**Crystals that contain antimony selected by their formation energy**

Using PBEsol in the unnamed code, we calculate the formation energy of 15 crystals that contain antimony one at a time until one reaches -1.888 eV/atom, within 0.050 eV/atom.

The following table gives the mean atomic mass, already available for all candidates.

| candidate | mean atomic mass (u) |
|---|---|
| GaInSb2 (R-3m) | 107.02 |
| SbPO4 (P2_1/m) | 36.12 |
| Al3InSb3As (R3m) | 79.50 |
| Al3GaGeSb2Te (Cm) | 74.30 |
| Sr2InSbS6 (Pmm2) | 60.42 |
| Cd2Sn2Sb3P (C2) | 107.31 |
| Mn3PtRu2Sb3 (P3m1) | 103.03 |
| In2Au3Sb5 (R3m) | 142.94 |
| InCu4Sn2Sb (I4/mmm) | 91.02 |
| RuSb4 (P-1) | 117.62 |
| GaIn3SbP3 (R3m) | 78.61 |
| Ca6BiSbN2 (Fm-3m) | 59.92 |
| GaInBiSb (R3m) | 128.82 |
| In4SbAs2P (Cm) | 95.23 |
| GaIn5SbP5 (Pmm2) | 76.70 |

Earlier results for crystals that contain antimony show that those with a higher mean atomic mass mostly have a higher formation energy. This trend guides the choice among the candidates.

The search starts with GaIn3SbP3, whose formation energy is found to be -0.158 eV/atom.

This is too high, so a crystal with a lower mean atomic mass is chosen next: SbPO4, with a mean atomic mass of 36.12 u. It gives -1.911 eV/atom.

The search thus ends with this crystal, which matches the target of -1.888 eV/atom within the tolerance. In total it took two runs.